**Finding the pressure that gives Ti4Si3Ge (P2/m) a target density**

We look for the pressure at which Ti4Si3Ge (P2/m) has a density of 5.47 g/cm³, within 0.03 g/cm³, and run LDA calculations in CP2K to find it. The data set contains runs at 0, 5, 10 and 15 GPa only.

The search begins at 15 GPa, which gives 5.59 g/cm³. The value so far is too high. Since pressure raises the density, the search moves to 5 GPa, which gives 5.29 g/cm³. The last two runs, joined by a straight line, point to about 11.0 GPa. The closest available setting, 10 GPa, gives 5.45 g/cm³. The target, 5.47 g/cm³, is reached within the tolerance, and the search stops.